Calculations with r2SCAN, run in VASP 6.6.1, are used here to find the pressure that brings the density of Sr2TaAlO6 (P4/mmm) to 6.766 g/cm³ within 0.010 g/cm³. Not every setting is open to calculation. Runs can be carried out at 0, 2, 4, 6 and 8 GPa only.

At 0 GPa, the starting point, the result is 6.588 g/cm³.

The result so far is too low, and physics points the way: pressure raises the density. Moving accordingly to 4 GPa gives 6.725 g/cm³.

A straight line through the last two runs reaches the target at about 5.2 GPa. The nearest available setting is 6 GPa, which gives 6.790 g/cm³.

No available setting hits the target. Between the neighbouring settings 4 GPa and 6 GPa, the results bracket 6.766 g/cm³ without either being close enough. Of the pair, 6 GPa comes nearest, at 6.790 g/cm³. Drawing a straight line between the two results suggests the target would be met at about 5.3 GPa.